### Locating a target bulk modulus among crystals with the cubic perovskite structure

Which of 9 crystals with the cubic perovskite structure has a bulk modulus of 24 GPa, within 6 GPa, was determined by calculating the bulk modulus of the candidates one by one with rev-vdW-DF2 in CP2K 2026.2.

Earlier calculations provide the mean nearest-neighbour distance for every candidate. These values are given below.

```
candidate,mean nearest-neighbour distance (Å)
SrTaO3,2.18
RbCdBr3,2.99
CsCdBr3,3.01
SrSnO3,2.23
CaGeO3,2.05
BaGeO3,2.16
SrGeO3,2.09
SrZrO3,2.26
SrHfO3,2.22
```

Among crystals with the cubic perovskite structure, a larger mean nearest-neighbour distance has been found in earlier results to go mostly with a lower bulk modulus, and the selection was guided accordingly.

1. The first candidate was SrSnO3, for which a bulk modulus of 134 GPa was obtained.
2. The value being above the target, the next candidate was RbCdBr3, which has a larger mean nearest-neighbour distance (2.99 Å). It gave 28 GPa.

Agreement within the tolerance was thereby obtained, and the search among the crystals was ended after two runs.